# Which of the crystals that contain indium has the wanted shear modulus?

Which of 11 crystals that contain indium has a shear modulus of 138 GPa, within 3 GPa? We calculate the shear modulus with PBEsol in Quantum ESPRESSO, one candidate at a time. From earlier calculations, the candidates have the following values of volume per atom.

| candidate | volume per atom (Å³) |
|---|---|
| Li2InPd (F-43m) | 15.67 |
| Al3In2As3P2 (R3m) | 23.82 |
| In4SbAs2P (R3m) | 28.98 |
| VInO4 (Cmcm) | 13.50 |
| InP (P4_2/mnm) | 26.72 |
| InB2AsP2 (P3m1) | 16.12 |
| AlInP2 (P-4m2) | 22.75 |
| YInN2 (R-3m) | 13.39 |
| Sc3InN4 (I4/mmm) | 11.52 |
| GaIn2N3 (Immm) | 11.59 |
| In4SbAsP2 (P-42m) | 28.21 |

Earlier results for crystals that contain indium show that those with a larger volume per atom mostly have a lower shear modulus. We use this to guide the choice of the next candidate. The search starts with In4SbAsP2, which gives 26 GPa. Since the result is below the target, we look for a smaller volume per atom. GaIn2N3, at 11.59 Å³, gives 110 GPa. The value falls short of the target, so we go to a smaller volume per atom. For Sc3InN4 (volume per atom 11.52 Å³), the result is 139 GPa. Since this is close enough to 138 GPa, we have found the crystal and stop here after three runs.